This section searches 12 crystals that contain lead for a band gap of 0.9 eV, with a tolerance of 0.1 eV. The band gap is calculated for each candidate in turn, with mBJ in VASP. The geometries come from an earlier relaxation with HSE06. For each candidate, the mean atomic mass is already known:

| candidate | mean atomic mass (u) |
|---|---|
| PbTe (rock salt) | 167.4 |
| GePb3O4 (I4mm) | 94.8 |
| Pb2TeSe (P4/mmm) | 155.2 |
| CaSn2PbO6 (P4/mmm) | 58.1 |
| Ge3PbTe4 (R3m) | 116.9 |
| Cu2GePbSe2S2 (C2) | 78.6 |
| PbTiO3 (P4mm) | 60.6 |
| SnPb3O4 (I4mm) | 100.5 |
| GePb3Te4 (R3m) | 150.6 |
| Li8SnPbO8 (Amm2) | 28.3 |
| GePbTe2 (Pm) | 133.8 |
| SiPbO3 (cubic perovskite) | 56.7 |

In earlier results for crystals that contain lead, mean atomic mass and band gap have mostly moved in opposite directions, a higher mean atomic mass going with a smaller band gap. This helps decide which candidate to try. The search starts with GePb3O4, whose band gap comes out as 1.9 eV. Too high, so GePbTe2 is tried next, with a higher mean atomic mass of 133.8 u. Its result is 0.9 eV. This is the crystal the search was looking for, found after two runs.